The target is a Debye temperature of 464.7 K for BeSe (zinc blende), within 2.0 K. The setting to vary is pressure. Each run uses PBEsol in Quantum ESPRESSO. The settings at which a calculation may be performed are restricted to 0, 5, 10 and 20 GPa.

The first run is at 10 GPa. It gives 474.0 K. Too high so far. One point cannot show the trend. The next run is at 20 GPa, and it gives 484.7 K. The last two runs give a straight line. That line hits the target at roughly 1.3 GPa. So the next run is at 0 GPa. It yields 452.9 K. Now the target is enclosed by the runs at 0 GPa and 10 GPa. The next setting, 5 GPa, sits between them. It gives 465.4 K. The value is close enough to the target. No further runs are needed.